For Sn5Te3Se2 (R-3m), we seek the strain along [0001] under uniaxial stress at which the transverse strain comes to 0.419 % within 0.080 %, using PET-MAD-S 1.6 calculations in UPET 0.3.1. Calculations are available only at -2.4, -1.2, +1.2 and +2.4 %, so the answer must be chosen from these settings.

A first calculation at +1.2 % yields -0.438 %.

The value so far is too low. Since a crystal that is stretched in one direction usually shrinks across it, the next run uses -2.4 %, which gives 0.818 %.

A linear estimate places the target at about -1.3 %. At -1.2 %, the nearest available setting, the result is 0.394 %.

The target of 0.419 % is thereby reached within the tolerance, after three runs in total.

The table that follows gives each run in turn, from first to last.

| strain (%) | transverse strain (%) |
|---|---|
| 1.2 | -0.438 |
| -2.4 | 0.818 |
| -1.2 | 0.394 |